The task is to find the biaxial strain in the (111) plane that gives Na3SbO4 (P-43n) a volume per atom of 15.01 Å³, to within 0.01 Å³. The runs use PBEsol in VASP. Calculations are available only at the following settings: -2, -1, 0, +1 and +2 %.

The search begins at 0 %, with a result of 15.10 Å³.
The value so far is too high. Since stretching a crystal usually gives it more volume, the next run moves to −2 %, which gives 14.91 Å³.
From the last two runs, a linear estimate gives about −0.9 %. The closest available setting, −1 %, yields 15.01 Å³.
The result is close enough to the target of 15.01 Å³, and the search stops here.

The following table summarises each of these runs in the order in which they were made.

```
strain (%)  volume per atom (Å³)
0                          15.10
−2                         14.91
−1                         15.01
```